At which pressure does the lattice parameter c of AlPO4 (P3_221) come to 10.715 Å within 0.030 Å? This was determined from a series of PBE calculations performed with GPAW. Runs are available at 0, 5, 10, 15 and 20 GPa and at no other settings.

A calculation at 0 GPa gives a value of 11.181 Å.

The current value is too high. As pressure usually shortens the lattice parameters, the appropriate next setting is 10 GPa, and this yields 10.701 Å.

With the target of 10.715 Å now matched within the tolerance, the search ends after two runs.